**Finding the biaxial strain in the (0001) plane at which MgZnO2 (P-6m2) reaches a target in-plane stress**

This search targets an in-plane stress of 2.430 GPa (within 0.500 GPa) for MgZnO2 (P-6m2) by varying the biaxial strain in the (0001) plane. All runs use LDA in GPAW. For this question I was limited to -2, -1, +1 and +2 %.

My first run, at −2 %, gives −6.089 GPa. At this point my result was too low. It is known that more stretching needs more tensile stress, so the next setting I chose was +1 %, and it yielded 2.485 GPa. The result agrees with 2.430 GPa within the tolerance, which concluded the search. In total I made two runs. Interpolated between the runs, the exact value of 2.430 GPa lies at about +0.98 %.